### The biaxial strain in the (001) plane at which PdSb2 (C2/c) reaches a target density

For PdSb2 (C2/c), we search for the biaxial strain in the (001) plane at which the density equals 7.73 g/cm³ within 0.01 g/cm³. All runs use r2SCAN in VASP. Runs are possible at -3.6, -2.4, -1.2 and 0 %, and at no other setting.

At 0 %, the first calculation yields 7.45 g/cm³. We know that stretching a crystal usually lowers its density. With the current value too low, this points to -1.2 %, which yields 7.54 g/cm³. The linear estimate from the last two runs points to about -3.7 %. We run at -3.6 %, the closest available setting, and obtain 7.73 g/cm³. We accept this result, since it falls within the tolerance around the target 7.73 g/cm³. The search ends after three runs.

The table lists every run described above, in the order in which we make them.

```
strain (%)  density (g/cm³)
0                      7.45
-1.2                   7.54
-3.6                   7.73
```